Calculations with PBEsol in VASP 6.6.1 are used to identify which of 15 crystals that contain silicon has a density of 3.91 g/cm³, to within 0.20 g/cm³. They are done one candidate at a time. Each candidate's mean atomic mass is available beforehand and is shown in the table.

```
candidate     structure  mean atomic mass (u)
Co7PdSi4           Pmm2                    53
WSiO4              Pnna                    46
TaNb2Si3C6         P3m1                    44
NiPt5Si3           Amm2                   124
Pd2SiGe            P4mm                    78
K4SiSnO6         P2_1/m                    33
ZrHfV2Si2Ge2       Pmm2                    72
TiWMoSi6           Fmm2                    55
HfSiO4             C2/m                    45
ZnFe2Co4Si         R-3m                    55
Mg3SiGe2N6         P31c                    28
CoPtRu2Si8          R3m                    57
Ti2SiGeN4O2          P1                    28
Si3Pb              Fmm2                    73
Zr2NiPtSi4       Cmc2_1                    69
```

Earlier results for crystals that contain silicon show that those with a higher mean atomic mass mostly have a higher density. This guides the choice of the next candidate.

1. The first candidate is TaNb2Si3C6, and its density comes out as 5.97 g/cm³.
2. The value is above the target, which points to a lower mean atomic mass. Accordingly, Mg3SiGe2N6 (mean atomic mass 28 u) is calculated and gives 3.94 g/cm³.

The result falls within the tolerance, and the search among the crystals stops here after two runs.